The pressure is sought at which the lattice parameter b of ZnNiN2Cl2 (Amm2) comes to 3.23 Å (tolerance 0.01 Å). Method: rev-vdW-DF2 in VASP 6.6.1. The search is restricted to the settings 0, 2, 4 and 6 GPa.

Start at 0 GPa, which gives 3.29 Å. The current value is too high. As pressure usually shortens the lattice parameters, 2 GPa is the setting to try next. It gives 3.27 Å.

A straight line through the last two runs reaches the target near 6.0 GPa. The nearest available setting, 6 GPa, gives 3.19 Å. The last two runs, joined by a straight line, point to about 4.0 GPa. At 4 GPa, the closest available, the result is 3.24 Å. This matches 3.23 Å within the tolerance. The search ends after four runs.

Each run described so far appears below, first to last.

```
pressure (GPa),b (Å)
0,3.29
2,3.27
6,3.19
4,3.24
```